## A screen of films with (110) faces by ionisation energy

This part of the data set asks which of 9 films with (110) faces has an ionisation energy of 5.72 eV, within 0.20 eV. The ionisation energy is calculated for one candidate at a time with vdW-DF-cx in SIESTA. Structural relaxation was done beforehand with PBEsol, and the values here were calculated on those structures.

Previous calculations provide the band gap of each candidate. They are summarised in the table below.

```
candidate      crystal structure    film  band gap (eV)
SnPb4Se5(110)             I4/mmm  12.1 Å            0.8
BaLi4P2(110)            I4_1/amd   6.6 Å            1.2
Y2Sc3N5(110)              I4/mmm   4.7 Å            0.4
HfSiO4(110)                F-43m  11.6 Å            0.9
BPC2(110)                 P222_1   8.6 Å            0.4
Cs2SnCl6(110)              Fm-3m   7.3 Å            2.9
SiGeO4(110)               C222_1  10.0 Å            3.8
ZrHfO4(110)               I4_1/a   7.1 Å            3.5
Ge2N2O(110)               Cmc2_1  19.7 Å            2.1
```

For films with (110) faces, the band gap and the ionisation energy have mostly risen together in earlier results. Those with a larger band gap tend to have a higher ionisation energy, and this guides the choice.

The search starts with BaLi4P2(110), whose ionisation energy turns out to be 2.94 eV.

The last result is too low, so a crystal with a larger band gap is next: ZrHfO4(110), whose band gap is 3.5 eV. It gives 5.75 eV.

It matches the target of 5.72 eV, so the search ends here.